**Tuning the minimum direct gap of KMgSb (P4/nmm) by biaxial strain in the (110) plane**

At what biaxial strain in the (110) plane is the minimum direct gap of KMgSb (P4/nmm) equal to 1.639 eV, within 0.005 eV? r2SCAN+D4 calculations in VASP give the answer. Calculations can be done at -4.5, -3, -1.5 and 0 % and at no other setting.

A run at 0 % yields 1.735 eV.

Starting at the extreme setting left a value that is too high. Every remaining setting lies on one side. The next run uses -3 % and gives 1.675 eV.

A linear estimate from the last two runs puts the target near -4.8 %. The closest setting, -4.5 %, gives 1.639 eV.

Close enough to the target. Search finished after three runs.